The question here is which of 9 crystals that contain strontium has a volume per atom of 12.06 Å³, within 1.00 Å³. The volume per atom is calculated for one candidate at a time with r2SCAN in VASP.

The table below gives the mean atomic mass of each candidate, which is available before the search begins.

```json
[
  {"candidate": "SrAgAs (P6_3/mmc)", "mean atomic mass (u)": 90.1},
  {"candidate": "BaSrScBiO6 (R3)", "mean atomic mass (u)": 57.5},
  {"candidate": "BaSrAgSbO6 (I-4)", "mean atomic mass (u)": 55.1},
  {"candidate": "Rb3Sr (Cu3Au type)", "mean atomic mass (u)": 86.0},
  {"candidate": "SrI2 (fluorite)", "mean atomic mass (u)": 113.8},
  {"candidate": "Sr2TaInO6 (P2_1/c)", "mean atomic mass (u)": 56.7},
  {"candidate": "SrCaGaSbO6 (I-4)", "mean atomic mass (u)": 41.5},
  {"candidate": "SrSn6N8 (Imm2)", "mean atomic mass (u)": 60.8},
  {"candidate": "SrPt2BiP (I4mm)", "mean atomic mass (u)": 143.5}
]
```

In earlier results for crystals that contain strontium, crystals whose mean atomic mass is higher mostly have a volume per atom that is larger, which serves as a guide for the selection.

Starting the search, BaSrAgSbO6 is calculated first and gives 14.04 Å³.

This is too high, so the next candidate should have a lower mean atomic mass. The choice is SrCaGaSbO6, whose mean atomic mass is 41.5 u, and it gives 11.90 Å³.

The result matches the target of 12.06 Å³ within the tolerance, so the search stops with this crystal.